Here is the search for an ionisation energy of 7.43 eV, within 0.02 eV, among 9 films that contain phosphorus. Each candidate was calculated in turn with PBEsol in VASP 6.6.1.

From calculations done before, the mean nearest-neighbour distance of each candidate is as follows:

```
candidate,crystal structure,film,mean nearest-neighbour distance (Å)
AlGa2InP4(010),Cm,3.9 Å,2.31
AlGa2As2P(010),Imm2,7.9 Å,2.39
BiPO4(100),Cmcm,10.5 Å,1.68
Ga2InAsP2(010),Cm,4.0 Å,2.35
AgP2(001),P2_1/c,14.2 Å,2.26
Ga5SbAs2P2(100),I-4m2,4.0 Å,2.37
OsP2(010),Pnnm,14.7 Å,2.26
Al2AsP(11-20),R3m,9.9 Å,2.37
AlGaAsP(11-20),P3m1,3.9 Å,2.33
```

The guide here was a trend from earlier results for films that contain phosphorus, in which a larger mean nearest-neighbour distance mostly comes with a lower ionisation energy. The first candidate was AgP2(001), and its ionisation energy came out as 5.22 eV. That is too low, so the next candidate needed a smaller mean nearest-neighbour distance: BiPO4(100), with 1.68 Å. It gave 7.42 eV. That matches the target of 7.43 eV, so the search among the crystals ended here after two runs.